To locate the biaxial strain in the (100) plane at which TiO2 (rutile) attains a density of 4.262 g/cm³ within 0.007 g/cm³, we performed rigid-ion Morse calculations in LAMMPS at several settings. Only the settings -1.5, -0.75, 0, +0.75 and +1.5 % are admissible in the runs, which means that the search proceeds over these values alone.

We begin at +0.75 %, where the calculation yields 4.188 g/cm³. As the current result is too low and stretching a crystal usually lowers its density, the search continues on the side this indicates, with 0 %. That run gives 4.223 g/cm³. A straight line through the last two runs reaches the target at about -0.84 %. The nearest available setting is -0.75 %, and there the calculation gives 4.259 g/cm³. This lies within the tolerance around the target of 4.262 g/cm³, so the search ends here after three runs.